For ZnCdSe2 (R3m), we look for the share of Se replaced by Te that brings the lattice parameter c to 21.30 Å, to within 0.07 Å, using Stillinger-Weber calculations in LAMMPS 22 Jul 2025. Runs can be done only at 0, 25, 50, 75 and 100 %, and at no other settings.

First up is 50 %, giving 21.12 Å. The value is too low so far. One run is not enough to tell which direction helps, so we try 100 % next, which gives 21.72 Å. A straight line through the last two runs reaches the target at about 65 %. The nearest available setting is 75 %, which gives 21.45 Å. No setting hits the target. 50 % and 75 % are neighbouring settings whose results bracket 21.30 Å, but neither is within tolerance. The closer one is 75 %, at 21.45 Å, and a straight line between the two results crosses 21.30 Å at about 64 %.